Finding the biaxial strain in the (0001) plane that gives B6P (R-3m) a chosen density

At which biaxial strain in the (0001) plane does the density of B6P (R-3m) come to 2.532 g/cm³, within 0.010 g/cm³? The following runs with r2SCAN in GPAW 26.7.0 settle this. In this workflow the setting can take the values -1.2, 0, +1.2 and +2.4 % and nothing in between.

A first run at 0 % yields 2.611 g/cm³. The current value is too high. Since stretching a crystal usually lowers its density, the next setting has to lie on the side that corrects this, which is +2.4 %. It gives 2.509 g/cm³.

The target is bracketed by the runs at 0 % and +2.4 %. A run at +1.2 %, in between, gives 2.559 g/cm³. The search ends without a setting inside the tolerance. The target of 2.532 g/cm³ falls between the results of +1.2 % and +2.4 %, two neighbouring settings, but neither lands close enough. The better of them is +2.4 %, at 2.509 g/cm³. Linear interpolation between the two results gives about +1.8 % for the target.